# Matching a wanted minimum direct gap across crystals that contain oxygen

The task: find one of 8 crystals that contain oxygen whose minimum direct gap is 6.061 eV, within 0.100 eV. We calculate candidates one by one with HSE06@PBE in GPAW. The crystal structures come from an earlier relaxation with PBE.

For all candidates the mean atomic mass is known in advance. Here it is:

```
candidate           mean atomic mass (u)
Zr3GeO8 (I-42m)                     39.5
Ba2Hf2SO5 (I4/mmm)                  74.4
Al2In2CdHgO8 (Pm)                   51.8
Zn2SnO3 (Cmc2_1)                    49.6
LaAlO3 (Imma)                       42.8
ZrSiO4 (I4_1/amd)                   30.6
Sr2ZrSnO6 (Amm2)                    48.1
Y2GeSnO7 (Cm)                       43.7
```

Earlier data on crystals that contain oxygen show a trend. Those with a higher mean atomic mass mostly have a smaller minimum direct gap. We let this trend guide the search. The first candidate is LaAlO3. Its minimum direct gap comes out as 5.673 eV. We need a higher value, so we move to a lower mean atomic mass. Zr3GeO8 has 39.5 u and gives 6.125 eV. This crystal fits the target of 6.061 eV. We end the search here.